We determine, with LDA calculations in SIESTA, the pressure that brings the lattice parameter a of ReMoS4 (P-3m1) to 3.114 Å within 0.001 Å. The available settings are limited to 0, 0.5, 1 and 2 GPa.

The search begins at 0 GPa, with a result of 3.119 Å.
Given that pressure usually shortens the lattice parameters and that the present value is too high, the next run uses 1 GPa. Its result is 3.110 Å.
A straight line through the last two runs reaches the target at about 0.56 GPa. The nearest available setting is 0.5 GPa, which gives 3.114 Å.
The result lies within the tolerance, so the search stops here.